For ZrP2S6 (Fdd2), the biaxial strain in the (100) plane is sought at which the band gap equals 1.975 eV within a tolerance of 0.006 eV. The band gap is calculated with PBEsol using VASP. Calculations are available only at -2.4, -1.2, 0, +1.2 and +2.4 %.

The search begins at 0 %, where the result is 2.020 eV.

Since the result exceeds the target and the direction of the dependence is not yet known, a further run follows at -1.2 %. The result there is 2.047 eV.

A straight line through the last two runs reaches the target at about +2.0 %. The nearest available setting lies at +2.4 %, where the result is 1.956 eV.

A straight line through the two most recent results suggests the target near +1.6 %. The closest available setting is at +1.2 %, and there the value is 1.988 eV.

No available setting meets the target. The results for the adjacent settings +1.2 % and +2.4 % bracket 1.975 eV, yet both fall outside the tolerance. The nearest result is that of +1.2 %, namely 1.988 eV, and a straight line between the two results reaches the target at roughly +1.7 %.

The following table gives all runs in the order in which they were made.

```
strain (%)  band gap (eV)
0                   2.020
-1.2                2.047
2.4                 1.956
1.2                 1.988
```